The transverse strain of AlCu (P-1) is to be brought to 0.587 %, within 0.050 %. The required strain along [001] under uniaxial stress is found by runs with r2SCAN, done in GPAW 26.7.0. No settings other than -2, -1, +1 and +2 % can be used for the runs.

The search is started at +1 %. The result is -0.253 %.

-2 % is chosen next. The reason is that the current value is too low and a crystal that is stretched in one direction usually shrinks across it. The run at -2 % gives 0.569 %. This is within the tolerance, and the search ends.